At which thickness of a film with (110) faces does Cu (fcc) have a work function of 4.394 eV? A deviation of up to 0.007 eV is accepted. The search uses PBEsol calculations run in VASP 6.6.1. The calculations used structures relaxed earlier with PBE. The set of accessible settings is limited to 3.9, 9, 14.2 and 19.3 Å.

The search starts at 9 Å. The result is 4.460 eV. This is above the target. A second point is needed to see the trend. It is taken at 3.9 Å and gives 4.531 eV. Turning around, the next run is at 19.3 Å. The result is 4.393 eV. The tolerance is met. The search concludes with three runs in total.